## Selection from crystals that contain gallium for a given minimum direct gap

14 crystals that contain gallium are candidates. Target minimum direct gap: 3.87 eV, within 0.10 eV. Each is calculated in turn with revTPSS in VASP. Structures were relaxed beforehand with r2SCAN. The candidates, with mean atomic mass as already known:

```
candidate   structure  mean atomic mass (u)
Ga2O3            Ia-3                  37.5
GaPO4             I-4                  27.4
Al3Ga2Sb4P        R3m                  73.8
SrGaBO4          Pnma                  33.2
Ca5Ga2As6        Pbam                  60.7
Al2GaAs2P        Imm2                  50.8
YGa5N6          P-3m1                  43.5
Ga3InAs2P2       P3m1                  67.0
GaBAs2             Cm                  57.6
GaSnBO4          Pnma                  37.6
BaGaBO4          Pnma                  40.3
GaInBP3          Imm2                  48.0
GaInBN3          Imm2                  39.6
Ga5P4N           Imm2                  48.7
```

Earlier results for crystals that contain gallium show that those with a higher mean atomic mass mostly have a smaller minimum direct gap. This guides the choice. Start with GaInBN3. Its minimum direct gap is 0.95 eV. That is too low, so the next candidate has a lower mean atomic mass: GaPO4, with 27.4 u. It gives 5.43 eV. By a straight line through the last two points, the target lies near 31.6 u in mean atomic mass. SrGaBO4 (33.2 u) is nearest and gives 3.94 eV. This crystal lies within tolerance of the target, and the search is complete.